**Which of the crystals of space group Cm has the wanted minimum direct gap?**

Among 10 crystals of space group Cm, which one reaches a minimum direct gap of 1.38 eV within 0.08 eV? The minimum direct gap is calculated for a single candidate at a time, using r2SCAN in VASP. Each candidate comes with a known mean atomic mass, as listed below.

```
candidate    mean atomic mass (u)
CrW3O12                        50
ScGa3O6                        35
Si2GeC5                        24
Zn2CdHg3Te6                   134
SiSn                           73
Ge2As2Te3S2                    82
Al2GaInSe6                     71
MgZnGe2O6                      33
Al3AsP2                        36
Ga3InAs2P2                     67
```

Within crystals of space group Cm, earlier results show the mean atomic masses and minimum direct gaps mostly moving in opposite directions, with a higher mean atomic mass usually meaning a smaller minimum direct gap. This is what guides our choice. For the first candidate, Al3AsP2, the calculation gives 2.36 eV. To bring the result down, we choose Ga3InAs2P2, whose mean atomic mass is higher at 67 u. The calculation gives 1.15 eV. Since this falls short, the next candidate should have a lower mean atomic mass. We take CrW3O12, with 50 u, and get 1.43 eV. With this result inside the tolerance, the search has found its crystal after three runs.